The density of NbO2 (I4_1/amd) is to reach 4.8 g/cm³, within 0.1 g/cm³, by choice of the share of Nb replaced by V. Runs use LDA in VASP. The available settings are limited to 0, 25, 50, 75 and 100 %.

Starting at 50 % gives 5.0 g/cm³. Too high, with no direction known from one run. A second run at 0 % yields 6.1 g/cm³.

Moving the other way, to 100 %, gives 4.5 g/cm³. The last two runs, joined by a straight line, put the target at about 81 %. The run at 75 %, nearest available, gives 4.7 g/cm³. The result is within the tolerance, and the search stops.